## Tuning the Debye temperature of KLaTe2 (R-3m) by share of La replaced by Y

Goal: the share of La replaced by Y at which the Debye temperature of KLaTe2 (R-3m) reaches 197.62 K, within 3.00 K. Calculations use PET-OMAD-S in UPET. Calculations can be done for 0, 33.3, 66.7 and 100 % and for no other settings.

Run 1, at 0 %: 148.33 K.

An extreme setting was used for the first run. The value it gave was too low. The search can only move one way from there. 33.3 % came next. It gave 163.25 K.

The value moved toward the target but did not reach it. 100 %, further on, gives 199.43 K.

This lies within the tolerance. The search ends.